# Tuning the uniaxial stress of CdPb5Te6 (C2/m) by strain along [100] under uniaxial stress

Goal: a uniaxial stress of 0.90 GPa for CdPb5Te6 (C2/m), within 0.09 GPa, by choice of strain along [100] under uniaxial stress. The runs are done with PBEsol in VASP. The calculations can be set up for the following settings and no others: -2, -1, +1 and +2 %.

At +1 %, the first calculation yields 0.46 GPa.

The value so far is too low. Since more stretching needs more tensile stress, the next run uses +2 %. It gives 0.90 GPa.

The result lies within the tolerance, and the target of 0.90 GPa is met after two runs.